The question is at which biaxial strain in the (001) plane the density of ZrHf2TiO8 (P-42m) reaches 8.401 g/cm³, within 0.030 g/cm³. This can be answered with calculations using PBEsol in VASP 6.6.1. Runs can be set up at -2.4, -1.2, 0, +1.2 and +2.4 %, but not at any setting other than these.

I started at 0 %, which gives 8.151 g/cm³. So far the result is too low, and because stretching a crystal usually lowers its density, the search moves to −1.2 %. That run gives 8.275 g/cm³. Fitting a straight line to the last two runs gives roughly −2.4 %. Taking the nearest available setting, −2.4 %, the result is 8.399 g/cm³. This result is close enough to 8.401 g/cm³, and the search ends after three runs.